Using PET-MAD-S 1.6 in UPET 0.3.1, we search for the share of Se replaced by S at which the volume per atom of MgSe (wurtzite) equals 26.49 Å³ to within 0.20 Å³. In answering this, we are restricted to the settings at which a run can be made, namely 0, 33.3, 50, 83.3 and 100 %.

The first run, at 83.3 %, gives 23.29 Å³. That lies below the target. With only one run we do not yet know which way to move, so we add a run at 50 %, which yields 24.48 Å³.

The last step went in the right direction but not far enough, so we move further on, to 33.3 %. It gives 25.10 Å³. Since the last step helped but did not reach the target, we go further, to 0 %, where the calculation gives 26.39 Å³. The run at 0 % gives 26.39 Å³, which meets the target, so we stop here after four runs.

It is helpful to see the whole sequence at once, so the table below gives each run described above in the order in which it was carried out.

```
share replaced (%)  volume per atom (Å³)
83.3                               23.29
50                                 24.48
33.3                               25.10
0                                  26.39
```